This part records a search among 14 crystals that contain rubidium for a refractive index of 2.400, within 0.010. Each candidate was calculated on its own with PBE in Quantum ESPRESSO 7.5.

For reference, this table shows the band gap of each candidate from earlier calculations.

| candidate | band gap (eV) |
|---|---|
| RbTlF4 (P4/mbm) | 2.195 |
| CsRbSnCl6 (F-43m) | 2.506 |
| Rb2TeF6 (Fm-3m) | 4.096 |
| CsRbHfCl6 (F-43m) | 4.216 |
| RbScF4 (P4/mbm) | 6.112 |
| Rb3NaH4 (Pm-3m) | 1.515 |
| RbNa3H4 (Pm-3m) | 2.546 |
| Rb2TiCl6 (Fm-3m) | 2.198 |
| RbKMg2F6 (Fm-3m) | 6.933 |
| Rb3BrCl2 (P-3m1) | 4.448 |
| Rb2SnCl6 (Fm-3m) | 2.476 |
| RbScCdN2 (P-4m2) | 0.366 |
| CsRbH2 (P4/mmm) | 2.182 |
| RbBrO3 (R3m) | 4.000 |

In my earlier results for crystals that contain rubidium, those with a larger band gap mostly have a lower refractive index. I used this to guide the choice, but only within crystals that contain rubidium.

I started with Rb3NaH4, whose refractive index came out as 1.723. The value lies below the target, so I went on to RbScCdN2, whose band gap is smaller (0.366 eV). It gave 2.395. Since this result is within the tolerance, I stopped here. This is the crystal the search was for.